The aim is to locate the share of Sb replaced by P for which the mean nearest-neighbour distance of Al5Sb4As (Cm) comes to 2.428 Å within 0.008 Å, using AM05 in VASP. Runs are only possible at 0, 37.5, 62.5, 75 and 100 %, so the answer has to come from one of those settings.

Starting at 100 %, the calculation yields 2.377 Å. The first run used the setting at the very end of the range, and its result was too low, so the search continued with the settings on the only side left, beginning with 75 %. It gave 2.408 Å.

From a straight line through the last two runs, the target should be met at around 59 %. The closest setting is 62.5 %, and it gives 2.429 Å. This is close enough to 2.428 Å: 62.5 % gives 2.429 Å, found in three runs.